**Looking through films with (101) faces that contain ruthenium for a set value of work function**

Using r2SCAN in the unnamed code, we go through 10 films with (101) faces that contain ruthenium one at a time, looking for a work function of 3.66 eV within 0.02 eV. Earlier calculations give us the mean nearest-neighbour distance of every candidate, listed below.

| candidate | crystal structure | film | mean nearest-neighbour distance (Å) |
|---|---|---|---|
| NiRuSi4(101) | P4/mmm | 9.5 Å | 2.3267 |
| Sc3AuRu2(101) | P4/mmm | 12.3 Å | 2.6795 |
| Ti4AlRu5(101) | P4/mmm | 6.0 Å | 2.4368 |
| Nb8Ru(101) | – | 9 Å, Nb at the surface | 2.6504 |
| Ta2Nb6Ru(101) | – | 9 Å, Ta at the surface | 2.6560 |
| Hf2Nb6Ru(101) | – | 9 Å, Hf at the surface | 2.7238 |
| Ti5Ru4W(101) | P4/mmm | 9.0 Å | 2.5484 |
| Al5CoRu4(101) | P4/mmm | 11.6 Å | 2.4962 |
| Zr2Nb6Ru(101) | – | 9 Å, Zr at the surface | 2.7241 |
| Al3CuRu2(101) | P4/mmm | 11.4 Å | 2.4975 |

Among films with (101) faces that contain ruthenium, a larger mean nearest-neighbour distance mostly goes with a smaller work function, according to earlier results. That helps us pick the next candidate. Our first calculation, for Al5CoRu4(101), gives 3.92 eV. Since the result is above the target, we pick Ti5Ru4W(101), with a larger mean nearest-neighbour distance of 2.5484 Å. Result: 3.66 eV. That is within the tolerance, so the search is over.